At which strain along [100] under uniaxial stress does the volume per atom of Sr2PbO4 (Pbam) reach 15.551 Å³, within 0.009 Å³? Calculations with PBEsol in VASP answer this. Runs could be performed at -1.5, -0.75, 0, +0.75 and +1.5 % and at no other settings.

The search begins at +1.5 %, which gives 15.642 Å³. The value so far was too high. Since stretching a crystal usually gives it more volume, the next run moved to 0 %, which gave 15.546 Å³. Since this is within the tolerance of the target value, the search was complete after two runs. An interpolation between the runs puts exactly 15.551 Å³ at about +0.078 %.